Calculations with PBEsol in GPAW are used to search 14 crystals of space group Pm-3n for one with a lattice parameter a of 5.0751 Å, within 0.0200 Å. Only one candidate is calculated at a time.

Below, each candidate is listed together with its known mean atomic mass.

| candidate | mean atomic mass (u) |
|---|---|
| VGe3 | 67 |
| V3Co | 53 |
| Nb3Pb | 121 |
| Ta3Sb | 166 |
| Ta3Ga | 153 |
| Ti | 48 |
| Ta3Sn | 165 |
| GaW3 | 155 |
| Nb3Hg | 120 |
| Ta3Au | 185 |
| Ta3Si | 143 |
| Nb3Pt | 118 |
| Ti3Ag | 63 |
| V3Al | 45 |

For crystals of space group Pm-3n, earlier results indicate that the lattice parameter a is mostly larger where the mean atomic mass is higher. This trend is used in choosing the next candidate.

1. A first calculation is made for Ta3Sb, giving 5.2406 Å.
2. A value above the target calls for a crystal with a lower mean atomic mass. The choice falls on Nb3Pb (121 u), which yields 5.2989 Å.
3. Against expectation, Nb3Pb has taken the search further from the target. Thus the mean atomic mass alone does not decide the outcome, and further candidates must be tried. Since the result exceeds the target, the next candidate should have a lower mean atomic mass. Ti3Ag is chosen (63 u), and 5.0648 Å is obtained.

This crystal is therefore the one sought, and the search is ended.